Objective: find the pressure at which the density of states near the Fermi level of TiCu (WC type) reaches 1.049 states/eV per atom within 0.007 states/eV per atom. Each run is a PBEsol calculation in VASP. Runs are available only at the following settings: 0, 2.5, 5, 7.5 and 10 GPa.

At 5 GPa, the calculated value is 1.001 states/eV per atom. Since the value falls short of the target and a single point gives no slope, a run at 2.5 GPa follows. Result: 1.035 states/eV per atom. Direction correct, step insufficient. Next run at 0 GPa: 1.072 states/eV per atom. The search ends without a setting that satisfies the tolerance. Adjacent settings 0 GPa and 2.5 GPa bracket the target of 1.049 states/eV per atom, but both miss it by more than the tolerance. 2.5 GPa comes closest, with 1.035 states/eV per atom. By linear interpolation, the target would be reached at about 1.6 GPa.